Screening films with (11-20) faces that contain nitrogen for a crystal with a given band gap

This section identifies a crystal among 11 films with (11-20) faces that contain nitrogen whose band gap equals 1.025 eV within 0.060 eV. Each candidate is calculated in turn with PBEsol in GPAW 26.7.0.

We list the mean nearest-neighbour distance of all candidates, taken from earlier calculations, in the table below.

| candidate | crystal structure | film | mean nearest-neighbour distance (Å) |
|---|---|---|---|
| InAlN2(11-20) | P3m1 | 9.9 Å | 1.925 |
| B2PN(11-20) | P3m1 | 8.6 Å | 1.627 |
| Al2PN(11-20) | P3m1 | 6.9 Å | 1.969 |
| Ba2N(11-20) | R-3m | 3.9 Å | 2.486 |
| AlIn2P2N(11-20) | P3m1 | 5.8 Å | 2.231 |
| Na3N(11-20) | P6/mmm | 4.4 Å | 2.364 |
| BN(11-20) | wurtzite | 7.6 Å | 1.494 |
| NbAlN2(11-20) | R-3m | 7.2 Å | 2.017 |
| Nb2CN(11-20) | P3m1 | 4.9 Å | 1.991 |
| Sr4Ca6N5(11-20) | – | 9 Å, Sr at the surface | 2.313 |
| ScN(11-20) | P6_3/mmc | 5.5 Å | 2.055 |

The choice of candidates follows a trend seen in earlier results for films with (11-20) faces that contain nitrogen. In these, a larger mean nearest-neighbour distance usually comes with a smaller band gap.

We start with Ba2N(11-20) and obtain a band gap of 0.000 eV.

A smaller mean nearest-neighbour distance should raise the result, so we calculate AlIn2P2N(11-20), with 2.231 Å, and find 0.641 eV.

From a straight line through the two most recent results, the target corresponds to a mean nearest-neighbour distance of about 2.078 Å. The closest remaining crystal is ScN(11-20) (2.055 Å), with a result of 1.039 eV.

With this result inside the tolerance, the search identifies this crystal and concludes after three runs.